At what biaxial strain in the (10-10) plane does the density of YSc2InN4 (R-3m) come to 6.07 g/cm³, within 0.01 g/cm³? Calculations with PET-OMAD-S+D3(BJ) in UPET answer this. Values exist only at -1, 0, +1 and +2 %, with no intermediate settings.

The search starts at −1 %, with 6.16 g/cm³. The result is too high, and because stretching a crystal usually lowers its density, the correction points toward 0 %. The run there gives 6.07 g/cm³. This meets the target within the tolerance and concludes the search.